**Finding a crystal with a set surface energy among films that contain silver**

Search over 10 films that contain silver for a surface energy of 1.297 J/m², to within 0.020 J/m². Calculations: EAM in LAMMPS 22 Jul 2025, one crystal at a time.

Previously calculated mean nearest-neighbour distance per candidate:

| candidate | crystal structure | film | mean nearest-neighbour distance (Å) |
|---|---|---|---|
| TaAgW3(010) | Cm | 4.6 Å | 2.7064 |
| Al2NiAg(11-20) | R3m | 5.7 Å | 2.5916 |
| Co3Ag(100) | I4/mmm | 7.4 Å | 2.5576 |
| Ag3Au(001) | C2/m | 4.9 Å | 2.7464 |
| CuAg(110) | P4/nmm | 5.9 Å | 2.5576 |
| NiCu4Ag(010) | Cm | 7.4 Å | 2.5295 |
| CoCuAg(11-20) | P3m1 | 5.3 Å | 2.4979 |
| AlAg(10-10) | R-3m | 5.9 Å | 2.7729 |
| Cu2Ag3(101) | P4/nmm | 8.4 Å | 2.6522 |
| AlAg4(10-11) | R-3m | 5.0 Å | 2.7482 |

Past results for films that contain silver: where the mean nearest-neighbour distance is larger, the surface energy is mostly lower. Choosing candidates on that basis.

First candidate: TaAgW3(010), surface energy 1.836 J/m².

Since the last result is too high, tried AlAg4(10-11) (a larger mean nearest-neighbour distance, 2.7482 Å) and got 1.075 J/m².

From a linear estimate the target should lie at a mean nearest-neighbour distance of about 2.7360 Å. The nearest candidate still untried is Ag3Au(001), at 2.7464 Å, which gives 1.142 J/m².

Nothing found after three runs. The results and the guiding rule place the wanted mean nearest-neighbour distance between 2.7064 Å and 2.7464 Å. No candidate left untried lies there. Nearest was Ag3Au(001), with 1.142 J/m².